## Locating a desired maximum atomic spin moment among crystals of three elements

To find a crystal among 12 crystals of three elements with a maximum atomic spin moment of 3.80 μB to within 0.10 μB, sequential PBE+U calculations were carried out in VASP.

Prior calculations supplied the volume per atom for the candidates, which is tabulated as follows.

```
candidate,structure,volume per atom (Å³)
EuGa2In,I4_1/amd,24.99
Mn2SO6,P4_2/mnm,9.99
ZrFeO3,R-3,12.25
Eu3Au8Sn4,P6_3mc,23.73
Na3V5O14,P31m,15.12
Ba2Mn7F18,P-1,14.59
Eu6Zn15Os8,Fm-3m,18.67
Mn3CdO7,R-3,12.52
Fe6WO12,P1,10.69
Fe5SbO8,C2,12.06
Mn4CdO8,R-3m,13.26
SrMn2O4,Pnma,11.90
```

The selection relied on a trend observed earlier for crystals of three elements: where the volume per atom was larger, the maximum atomic spin moment was mostly larger as well.

We began with Mn4CdO8, which gave 4.50 μB. This result was too high, so a crystal with a smaller volume per atom was taken next: SrMn2O4, with 11.90 Å³, gave 4.02 μB. The last two results, joined by a straight line, pointed to a volume per atom of about 11.28 Å³. Among those left, Fe6WO12 was closest at 10.69 Å³, and it gave 4.29 μB. With Fe6WO12, the result moved in the wrong direction, which indicated that the volume per atom was not all that counted. Further candidates were calculated. Since the value exceeded the target, the next candidate was chosen with a smaller volume per atom. The calculation for Mn2SO6 (9.99 Å³) yielded 3.85 μB. This crystal was accordingly the one sought, and no further candidates were examined after four runs.